## The strain along [010] under uniaxial stress at which VInSe4 (P2_1/c) reaches a chosen volume per atom

Using PBEsol in VASP 6.6.1, we calculate the volume per atom of VInSe4 (P2_1/c) at several values of the strain along [010] under uniaxial stress until it reaches 21.12 Å³, within 0.01 Å³. Calculations are available only at -1, -0.5, 0, +0.5 and +1 %, so the answer has to be chosen from among these settings.

The first run, at -1 %, gives 20.96 Å³.

We know that stretching a crystal usually gives it more volume. With the value so far too low, this tells us to continue with 0 %, and that run yields 21.07 Å³.

A linear estimate based on the last two runs gives about +0.45 %. The nearest possible setting, +0.5 %, yields 21.12 Å³.

This is within the tolerance, so the search ends here after three runs.